### Search among crystals that contain sulfur for a given band gap

This search looks for a band gap of 2.000 eV, within 0.080 eV, among 12 crystals that contain sulfur. Each candidate is calculated in turn, using WC in ABINIT. The structures used here come from an earlier relaxation with r2SCAN.

The table lists the mean atomic mass of each candidate. These values are already known.

```json
[
  {"candidate": "Pb6TeSe3S2", "structure": "Cm", "mean atomic mass (u)": 139.32},
  {"candidate": "MgCdSeS", "structure": "Pmm2", "mean atomic mass (u)": 61.94},
  {"candidate": "Zn3Be2TeS4", "structure": "R3m", "mean atomic mass (u)": 47.00},
  {"candidate": "CsCu3S2", "structure": "P-3m1", "mean atomic mass (u)": 64.61},
  {"candidate": "Pb2SeS", "structure": "Cm", "mean atomic mass (u)": 131.36},
  {"candidate": "BeCdSeS", "structure": "Pmm2", "mean atomic mass (u)": 58.11},
  {"candidate": "Be2AlCuS4", "structure": "I-42m", "mean atomic mass (u)": 29.60},
  {"candidate": "TaPbS2", "structure": "P6_3/mmc", "mean atomic mass (u)": 113.07},
  {"candidate": "TlS", "structure": "I4/mcm", "mean atomic mass (u)": 118.22},
  {"candidate": "TaSnS2", "structure": "P6_3/mmc", "mean atomic mass (u)": 90.94},
  {"candidate": "HgPbS2", "structure": "P3m1", "mean atomic mass (u)": 117.98},
  {"candidate": "Be2InCuS4", "structure": "I-42m", "mean atomic mass (u)": 40.58}
]
```

The search relies on a rule for crystals that contain sulfur. From earlier results, those with a higher mean atomic mass mostly show a smaller band gap.

We start with TaSnS2. It gives 0.000 eV.

This is too low. So a crystal with a lower mean atomic mass is next: Be2AlCuS4, with 29.60 u. It gives 2.242 eV.

A linear estimate from the last two results gives a mean atomic mass of about 36.22 u. The closest remaining candidate is Be2InCuS4, at 40.58 u. The result is 1.570 eV.

After three runs, the search stopped without a hit. The expected range for the mean atomic mass is 29.60 u to 40.58 u. This follows from the results and the rule used to pick candidates. No untried candidate is inside this range. The best result was 2.242 eV, for Be2AlCuS4.